## Search over biaxial strain in the (100) plane for a prescribed volume per atom of BiSb3Te5Se (Cm)

Objective: find the biaxial strain in the (100) plane at which the volume per atom of BiSb3Te5Se (Cm) reaches 30.51 Å³ within 0.08 Å³. Each run is a SevenNet-0+D3(BJ) calculation in SevenNet. Runs are available only at the following settings: -4.5, -3, -1.5 and 0 %.

At 0 %, the calculated value is 31.05 Å³. As stretching a crystal usually gives it more volume, a value that is too high indicates on which side to continue. The next run uses -3 % and yields 30.29 Å³. A straight line through the two most recent results crosses the target at approximately -2.1 %. Calculated at -1.5 %: 30.67 Å³. Result of the search: no suitable setting. The target value 30.51 Å³ lies between the results for the neighbouring settings -3 % and -1.5 %. Of these, -1.5 % is closer, at 30.67 Å³. Interpolating linearly between them places the target near -2.1 %.